# Which of the crystals that contain titanium has the volume per atom I want?

Here the task is to find, among 10 crystals that contain titanium, a crystal whose volume per atom is 12.226 Å³, with a tolerance of 0.200 Å³. Each candidate is calculated separately with PBEsol, running VASP.

Each candidate comes with a known mean atomic mass, given in this table.

```
candidate     structure  mean atomic mass (u)
Ca2TiSnO6        P4/mmm                  34.3
Ti4Pt4SnPb3       P-43m                 142.7
TiNbV2Si4          Pmmm                  44.4
Ti3Ni3Si2Ge       P-62m                  49.8
BaSr2ZrTi2O9      P-3m1                  42.9
Sr2TiPbO6          I4/m                  52.6
TiTa             P4/nmm                 114.4
YTi2N          P6_3/mmc                  49.7
HfTiNb2Si8         Amm2                  53.1
Ti2PtMo         Heusler                  96.7
```

Within crystals that contain titanium, earlier results point to a trend: the mean atomic mass and the volume per atom mostly increase together. I choose the next candidate with this in mind.

To begin, I calculate Ti3Ni3Si2Ge and obtain a volume per atom of 13.067 Å³.

Since the value lies above the target, I choose a crystal with a lower mean atomic mass. This is Ca2TiSnO6 (34.3 u), which gives 12.249 Å³.

This is close enough to the target of 12.226 Å³, so I stop here with this crystal after two runs.